### Finding a crystal with a given band gap among crystals that contain cadmium

The task: find one of 13 crystals that contain cadmium whose band gap is 4.017 eV, within 0.070 eV. We calculate candidates one by one with MS2 in VASP 6.6.1. Before these calculations we relax all structures with PBEsol. The mean atomic mass of every candidate is already known. The table lists it.

| candidate | mean atomic mass (u) |
|---|---|
| CdTe4S (Pmn2_1) | 109.14 |
| ZnCd4Se3S2 (Cm) | 81.61 |
| CdPbS2 (Cm) | 95.93 |
| CaCdC2O6 (R-3) | 27.25 |
| CdHgSeS (P3m1) | 106.01 |
| CdRuP2 (R3m) | 68.86 |
| CdPbTe2 (R-3m) | 143.70 |
| ZnCd4Se4S (Cm) | 86.30 |
| CdRe6GeC2 (P4/mmm) | 132.63 |
| LiCd5O3F5 (R3m) | 50.86 |
| Zn4CdNiAu2 (R-3m) | 103.32 |
| Zn4CdS5 (P3m1) | 53.42 |
| ZnIn4CdO8 (F-43m) | 54.65 |

The choice follows a trend from earlier results for crystals that contain cadmium: a higher mean atomic mass mostly comes with a smaller band gap. LiCd5O3F5 goes first. It gives 0.957 eV. The value falls short. We choose CaCdC2O6, whose mean atomic mass of 27.25 u is lower. The calculation yields 4.038 eV. This crystal meets the target. No further calculation is needed.